Candidates among crystals that contain lead for a required effective electron mass

An effective electron mass of 0.145 mₑ, to within 0.020 mₑ, is sought among 12 crystals that contain lead. One candidate at a time is calculated with HSE06 in VASP. For each candidate, the band gap from earlier calculations is given in the table below.

```
candidate	band gap (eV)
Hg3PbSe4 (P-43m)	0.8
PbSe (rock salt)	0.8
Ba3Zr2PbO9 (P-3m1)	4.6
CsRbPb2Br6 (P4/mmm)	2.3
CaPb2O5 (C2/c)	1.7
Li8SnPbO8 (Amm2)	3.6
Cs3RbPb4Br12 (Im-3m)	2.3
ZnPbP2 (I-42d)	0.6
Ca2PbO4 (I4/mmm)	2.8
ZnPb3Te4 (P-43m)	0.3
Ba2TiPbO6 (Fm-3m)	3.1
GePb3Te4 (R3m)	1.2
```

The choice is guided by earlier results for crystals that contain lead, in which the effective electron mass is mostly larger where the band gap is larger.

1. The first crystal calculated is ZnPbP2, with an effective electron mass of 0.044 mₑ.
2. As the value lies below the target, CaPb2O5 is selected, having a larger band gap of 1.7 eV. It gives 0.258 mₑ.
3. A straight line through the last two results puts the target at a band gap of about 1.1 eV. Of the candidates left, GePb3Te4 comes nearest, at 1.2 eV. It gives 0.164 mₑ.

This crystal is accordingly taken as the one that was looked for, and no further crystals are examined.